The question was at which pressure the volume per atom of BaSnN3 (cubic perovskite) reaches 14.914 Å³, within 0.030 Å³. I answered it with PET-MAD-S 1.6 calculations in UPET 0.3.1. Runs are possible at 0, 1.5, 3 and 6 GPa and at no setting in between.

I started at 0 GPa, which gave 15.248 Å³.

With the current value too high, and given that pressure lowers the volume per atom, the sensible next step was 3 GPa. It produced 14.915 Å³. This lands close enough to the target of 14.914 Å³, and the search ended after two runs.